### WMoS4 (single layer): finding the biaxial strain in its plane that gives a target band gap

At which biaxial strain in its plane does the band gap of WMoS4 (single layer) come to 2.34 eV, within 0.02 eV? This is determined here by calculations with HSE06, carried out in VASP 6.6.1. The geometries of the crystals come from an earlier relaxation with PBE. Only the settings -1.5, -0.75, 0, +0.75 and +1.5 % were available for the runs.

The first run, at 0 %, gives 2.24 eV. The result falls short of the target, and one run is not enough to tell which way to go. At -1.5 %, the second run yields 2.40 eV.

From the last two runs, a linear estimate puts the target at about -0.94 %. The closest setting available is -0.75 %, and there the result is 2.33 eV. This meets the target of 2.34 eV within the tolerance, so the search stops after three runs.